Goal: find the biaxial strain in the (110) plane at which the volume per atom of CaF2 (fluorite) reaches 13.18 Å³, within 0.05 Å³. Calculations with r2SCAN in the unnamed code answer this. We can run at -3, -1.5, 0, +1.5 and +3 %, nothing in between.

Starting at 0 %: 13.41 Å³. Current result too high, and stretching a crystal usually gives it more volume, so the search moves to -3 %. Result: 12.95 Å³. A straight line through the last two runs reaches the target at about -1.5 %. The nearest available setting is -1.5 %, which gives 13.18 Å³. Close enough to 13.18 Å³, and the search stops here.